Search over biaxial strain in its plane for a target band gap in Mo2Se3S (single layer)

Using r2SCAN in GPAW, we searched for the biaxial strain in its plane that brings the band gap of Mo2Se3S (single layer) to 1.47 eV, with a tolerance of 0.02 eV. The set of settings we were able to run comprises -1.5, -0.75, 0, +0.75 and +1.5 % and nothing else.

A first run at 0 % yielded 1.56 eV. The result lay too high. To learn which way to move, we ran a second calculation at +1.5 %, giving 1.31 eV.

Following a straight line through the previous two results, we expected to meet the target at about +0.54 %. The closest available setting, +0.75 %, gave 1.47 eV. That is close enough to the target of 1.47 eV, and no further runs were needed.